Searching crystals that contain tantalum for a wanted Debye temperature

Here we ask which of 13 crystals that contain tantalum comes within 10.0 K of a Debye temperature of 338.9 K. Calculations with PET-MAD-S 1.6 in UPET are run for one candidate after another. The table below gives the mean nearest-neighbour distance for each candidate, taken from earlier calculations.

```
candidate                  mean nearest-neighbour distance (Å)
ZrTa2MoSi2 (Fmm2)                                       2.6070
Li2TaNbO6 (R3)                                          1.9430
K2TaSbO6 (P4/mmm)                                       2.1526
Ta3Mo5 (Pmmm)                                           2.7489
TaSiC2 (R-3m)                                           2.0989
TaSi (I4_1md)                                           2.5812
TaNb2VN4 (P3m1)                                         2.1808
ZrTiTa4Si12 (P2)                                        2.5495
BaTaO3 (cubic perovskite)                               2.2124
TaCu5 (P6_322)                                          2.5582
Hf3TaSi3Ge (Pm)                                         2.5556
TaAs2 (I4/mmm)                                          2.7373
TaNbC2 (P4/mmm)                                         2.2376
```

We can use what earlier results tell us about crystals that contain tantalum. In these, the ones with a larger mean nearest-neighbour distance mostly have a lower Debye temperature, and this steers the search.

First up is K2TaSbO6. Its Debye temperature is 638.0 K. The result is above the target. We therefore move to a larger mean nearest-neighbour distance and try Ta3Mo5 (2.7489 Å), which gives 330.0 K. That makes this crystal the one we wanted, and the search is done.